# A wanted electronic permittivity among crystals that contain hydrogen

Among 10 crystals that contain hydrogen, we seek one whose electronic permittivity is 2.3, to within 0.1. Runs in Quantum ESPRESSO with PBE give the electronic permittivity candidate by candidate. A prior relaxation with PBEsol supplies the structures used here.

Earlier calculations give the band gap of each candidate:

| candidate | structure | band gap (eV) |
|---|---|---|
| CsRbH2 | P4/mmm | 2.09 |
| RbH | rock salt | 2.89 |
| CsRb3H4 | Pm-3m | 2.45 |
| CsH | rock salt | 2.27 |
| Na2LiAlH6 | Fm-3m | 2.67 |
| K2HF | P4/mmm | 4.10 |
| RbKH2 | P4/mmm | 2.82 |
| KHF2 | I4/mcm | 7.21 |
| CsKH2F4 | I422 | 6.61 |
| LaH2F | P6/mmm | 2.48 |

For crystals that contain hydrogen, earlier results link a larger band gap to a lower electronic permittivity in most cases. The search uses this to pick candidates.

The first calculation treats CsRb3H4 and yields 2.9. The value is too high. Next comes K2HF, with a larger band gap of 4.10 eV, and it gives 2.3. This crystal meets the target of 2.3. The search ends after two runs.